## Elastic constant C44 across crystals that contain nitrogen

Which of 12 crystals that contain nitrogen has an elastic constant C44 of 54 GPa, within 6 GPa? Candidates are calculated one at a time with PBEsol in VASP.

Known formation energies of the candidates, taken from earlier calculations:

| candidate | structure | formation energy (eV/atom) |
|---|---|---|
| Cr4CN3 | Pm-3m | −0.355 |
| ScAl2InN4 | P4mm | −1.041 |
| Ge2SiN4 | spinel | −0.412 |
| ZnCdNF | P3m1 | −0.586 |
| Zr4C3N | Pm-3m | −1.232 |
| Pt3N | P6_322 | 0.649 |
| Al2InP2N | I-4m2 | −0.477 |
| Ti4CN3 | Pm-3m | −1.719 |
| CaBe2N2 | P-3m1 | −1.153 |
| InBPN | P3m1 | −0.200 |
| LuSc3N4 | P-43m | −1.693 |
| MgGeN2 | I-42d | −0.697 |

For crystals that contain nitrogen, past results show a higher formation energy usually together with a lower elastic constant C44. Candidates are picked accordingly.

1. Starting with Pt3N, the result is 40 GPa.
2. Too low. Next is InBPN, which has a lower formation energy (−0.200 eV/atom), giving 49 GPa.

Close enough to 54 GPa. This crystal is the one, found after two runs.